Task: find which of 9 crystals that contain oxygen has a density of 6.874 g/cm³, within 0.200 g/cm³. The density is calculated for one candidate at a time, with PBE+D3 in GPAW 26.7.0.

The table lists the known mean atomic mass of each candidate.

| candidate | structure | mean atomic mass (u) |
|---|---|---|
| LiO | CsCl type | 11.47 |
| CuO | NiAs type | 39.77 |
| SiO2 | P6_222 | 20.03 |
| SiO2 | P3_221 | 20.03 |
| SiO2 | R32 | 20.03 |
| SnO2 | P4_2/mnm | 50.24 |
| BaTiO3 | P4mm | 46.64 |
| SiO2 | P6_422 | 20.03 |
| SiO2 | I-42d | 20.03 |

Guide for the choice: among crystals that contain oxygen, a higher mean atomic mass has mostly come with a higher density in earlier results.

SiO2 (P3_221) is calculated first and gives 2.580 g/cm³. Too low. Next is a crystal with a higher mean atomic mass: BaTiO3, at 46.64 u. It gives 5.889 g/cm³. Below target. Next candidate: SnO2, whose mean atomic mass is higher at 50.24 u. Result: 6.771 g/cm³. The target was 6.874 g/cm³. This crystal meets it, so the search stops.